The aim is to identify, among 12 crystals that contain rhodium, one with a density of states near the Fermi level of 1.61 states/eV per atom within 0.04 states/eV per atom. The candidates are calculated one after the other with PBE in FLEUR. The structures used here had previously been relaxed with LDA.

The following table gives the mean atomic mass of the candidates, which is available before any calculation is made.

\begin{tabular}{lrr}
\hline
candidate & structure & mean atomic mass (u) \\
\hline
CoRhRu2 & P2/m & 91.0 \\
Cd4HgRh2Si & R3m & 110.5 \\
TaCuRh3W & R3m & 122.8 \\
PtRh & R-3m & 149.0 \\
Al4Ni2AgRh & P4/mmm & 54.5 \\
NiCuRh2 & Cm & 82.0 \\
RhRu3N & Pm-3m & 84.0 \\
Ag4HgRh2Si & R3m & 108.2 \\
Na4HgRh2Si & R3m & 65.8 \\
Li4HgRh2Si & R3m & 57.8 \\
MnRh & CsCl type & 78.9 \\
Al3RhN & Pm-3m & 39.6 \\
\hline
\end{tabular}

The selection makes use of the observation, from earlier results for crystals that contain rhodium, that a higher mean atomic mass is mostly accompanied by a higher density of states near the Fermi level.

The calculation is first performed for Na4HgRh2Si, yielding a density of states near the Fermi level of 0.41 states/eV per atom. Since the value falls short of the target, a candidate with a higher mean atomic mass is chosen, namely PtRh (149.0 u). The calculation yields 1.61 states/eV per atom. This crystal meets the target of 1.61 states/eV per atom within the tolerance and is thus the one that was sought. The search required two runs.